# Screening point defects in crystals that contain titanium by substitution energy

Which of 12 point defects in crystals that contain titanium has a substitution energy of -1.2 eV, within 0.1 eV? We answer this by calculating the substitution energy with r2SCAN in VASP, one candidate after the other. Earlier calculations give the distance to the site's neighbours of each candidate, listed in the table below.

```
candidate	crystal structure	defect	mean distance to neighbours (Å)
TiSiC2	P6_3mc	Ga-doped, cell of 32 atoms	2.0424
Hf3TiAl2C2	P3m1	Nb-doped, cell of 32 atoms	2.1849
TiSn3SeS7	Cm	Bi-doped, cell of 24 atoms	2.7193
TiAl3	Cu3Au type	Zr-doped, cell of 32 atoms	2.8478
TiNiSi4	P4/mmm	Cu-doped, cell of 24 atoms	2.3916
TiIr3	Cu3Au type	Zr-doped, cell of 32 atoms	2.7802
TiSnS4	I-4	Al-doped, cell of 30 atoms	2.2519
TiAl6Mo	P4/mmm	Ge-doped, cell of 32 atoms	2.7771
Ti	hcp	Ir-doped, cell of 36 atoms	2.8615
TiMoCN	P3m1	B-doped, cell of 32 atoms	2.2232
ZrTiPt2Si2	Pmn2_1	Ge-doped, cell of 24 atoms	2.6604
TiSnO3	P4mm	Ag-doped, cell of 30 atoms	2.5660
```

In earlier results for point defects in crystals that contain titanium, the substitution energy has mostly been lower where the distance to the site's neighbours is larger, so the distance to the site's neighbours serves as a guide for picking candidates.

1. First up is Zr-doped TiIr3, with a result of 0.0 eV.
2. The target lies below this result, so the search continues with Ir-doped Ti, which has a larger distance to the site's neighbours of 2.8615 Å. It yields -1.2 eV.

Its result is within the tolerance, so the search stops here with this crystal as the answer.